The aim is the share of Ga replaced by Se giving GaP (wurtzite) a lattice parameter c of 6.420 Å, within 0.004 Å, found by PET-OMat-S calculations in UPET 0.3.1. The computed data cover only the settings 0, 4.17, 6.25 and 12.5 %.

Initially, at 12.5 %, the value is 6.485 Å.

The next run uses 6.25 % and gives 6.422 Å. It lies on the only remaining side, because the first run, at an extreme setting, was too high. This meets the target of 6.420 Å: at 6.25 % the value is 6.422 Å, after two runs.